**Screening crystals of space group P1 by mean nearest-neighbour distance**

The question is which of the 15 crystals of space group P1 reaches a mean nearest-neighbour distance of 1.73 Å within 0.03 Å. Each candidate gets its own calculation with PBE in the unnamed plane-wave code.

For all candidates the mean atomic mass is known in advance.

```
candidate	mean atomic mass (u)
ZnCd4HgSe5S	95.2
Na3LiFe4S8	34.7
Zr3WO8	48.8
ZrW3O8	64.2
SiGe4SnN8	39.2
AlGa4Sb3AsP	77.7
Si2Sn2Se7S	73.2
Sc2GaInO6	37.0
Li4Ge2Se5S	50.0
Ti3WO8	38.0
Al3GaIn2N6	38.7
Ta5NbC2N	115.1
Ga4Te5S	94.9
Hf3WO8	70.6
AlInSiGeO7	32.2
```

Earlier results for crystals of space group P1 show that a higher mean atomic mass mostly goes with a larger mean nearest-neighbour distance. This guides the choice among the candidates.

The search starts with Ta5NbC2N. The result is 2.18 Å. That is too high. The next candidate has a lower mean atomic mass. It is Hf3WO8, at 70.6 u, and it gives 2.07 Å. The value is too high. So the next pick is Sc2GaInO6, whose mean atomic mass is lower, at 37.0 u. It gives 1.99 Å. Since this exceeds the target, the search moves to a lower mean atomic mass. AlInSiGeO7 has 32.2 u and gives 1.75 Å. This is the crystal sought. The search took four runs.